Searching crystals that contain iron for a wanted Debye temperature

To find which of 10 crystals that contain iron comes within 9.00 K of a Debye temperature of 386.84 K, I ran PET-OMat-S in UPET for one candidate at a time. The table gives the known mean atomic mass of each candidate.

| candidate | structure | mean atomic mass (u) |
|---|---|---|
| Fe4W | I4/m | 81 |
| Fe4Ni | I4/m | 56 |
| FeNi6 | C2/m | 58 |
| Fe2SiGe | P2_1 | 53 |
| LaAl2FeO6 | Fm-3m | 34 |
| MnFeNi5Pt | Pmm2 | 75 |
| FeSe | wurtzite | 67 |
| Fe3NiB2 | Fmm2 | 41 |
| Fe2SnPbO6 | R3 | 53 |
| FeNi4Pd2 | C2/m | 72 |

In earlier results for crystals that contain iron, the Debye temperature was mostly lower where the mean atomic mass was higher. I took this as the guide for the search.

First candidate: FeNi4Pd2, giving 404.21 K. The value is too high, so a higher mean atomic mass is needed. MnFeNi5Pt, at 75 u, gives 432.11 K. Against the rule of thumb, MnFeNi5Pt moved the value away from the target. The mean atomic mass evidently does not decide alone. I continued from there. Since the value is too high, the next choice is Fe4W, whose mean atomic mass is higher at 81 u. The result is 381.57 K. This is the crystal in question. The search is finished after three runs.